In this search, the setting that changes is the strain along [001] under uniaxial stress, and the goal is a density of 5.94 g/cm³ for Ge2Sb2Te5 (Cm), within 0.01 g/cm³. All runs use PBE in GPAW. It helps to keep in mind that the calculations cover just 0, +1, +2 and +3 %, and nothing beyond these settings.

The first run, at +2 %, gives 5.85 g/cm³.

With the current result too low, physics offers a clear hint: stretching a crystal usually lowers its density. Following that hint, the search moves to 0 %, which gives 5.93 g/cm³. The value now falls within the accepted range around the target, so the search is complete after two runs.